### The share of Al replaced by In at which AlP (zinc blende) attains a specified longitudinal speed of sound

The longitudinal speed of sound of AlP (zinc blende) is to be brought to 7.92 km/s, within 0.20 km/s, by adjusting the share of Al replaced by In. All runs use WC in SIESTA 5.4.2. Only the settings 0, 25, 50, 75 and 100 % are accessible to the calculations.

The search begins at 50 %, which gives 5.86 km/s. Being too low, the result calls for a second run to establish the direction. At 100 %, the value is 4.82 km/s.

The last step went the wrong way, so 25 %, on the other side, is tried next. It gives 6.66 km/s. Moving further in the same direction, the next run is made at 0 %, with the result 7.90 km/s. This lies within the tolerance, and the search ends here.

For reference, every run from the preceding account is given below in the sequence in which it was made.

| share replaced (%) | longitudinal speed of sound (km/s) |
|---|---|
| 50 | 5.86 |
| 100 | 4.82 |
| 25 | 6.66 |
| 0 | 7.90 |